Our task concerns W3Mo2N5 (Cm). We look for the biaxial strain in the (001) plane at which its strain normal to the plane is −0.91 %, within 0.10 %. The calculations use PET-OMat-S and run in UPET 0.3.1. Keep in mind that only a few settings are available. They are -1, -0.5, +0.5 and +1 %.

First we try −0.5 %. We obtain 0.59 %.

The current value is too high. Here the physics helps, since a crystal that is stretched in a plane usually gets thinner across it. The next setting is therefore +0.5 %. It gives −0.39 %.

Draw a straight line through the last two runs. It reaches the target at about +1.03 %. The nearest available setting is +1 %, which gives −0.88 %.

This is within the tolerance. So the search stops here.

Let us gather all the runs in one place. The table below shows them in the order they were made.

| strain (%) | normal strain (%) |
|---|---|
| −0.5 | 0.59 |
| 0.5 | −0.39 |
| 1 | −0.88 |